The effective hole mass of single layers: a targeted search

We look for a crystal among 15 single layers whose effective hole mass is 0.40 mₑ, to within 0.02 mₑ. Each candidate is calculated separately with PBE, using GPAW.

Earlier calculations already give the minimum direct gap for every candidate. These values are collected in the following table.

```
candidate,minimum direct gap (eV)
YInTe2Cl2,1.89
AuBr,2.08
Hf2SnSeS5,1.27
SbI3,2.36
ZnCdI4,2.28
AuCl,2.24
BiPTe2Se,0.78
Ge5Pb3Se5S3,1.10
GeSn2Se3S3,1.08
WSe2,1.56
Zr2PtSe3S3,0.67
Zr3TiS8,0.72
GeTe,0.92
InGeBiS4,0.68
InSbSe3,1.24
```

Among single layers, a larger minimum direct gap mostly goes with a larger effective hole mass, as earlier results show. We use this to choose which candidate to calculate.

We begin with SbI3. Result: 1.72 mₑ. That is too high, so a crystal with a smaller minimum direct gap is next: Zr2PtSe3S3, with a minimum direct gap of 0.67 eV. It gives 0.30 mₑ. From a linear estimate through the two most recent results, the target should lie at a minimum direct gap of about 0.79 eV. The next candidate is BiPTe2Se, with 0.78 eV, and it gives 0.32 mₑ. Linear estimate from the last two points: a minimum direct gap of about 1.22 eV. The closest remaining candidate is InSbSe3, at 1.24 eV, and it yields 0.39 mₑ. This crystal is therefore the one we were looking for, and the search ends after four runs.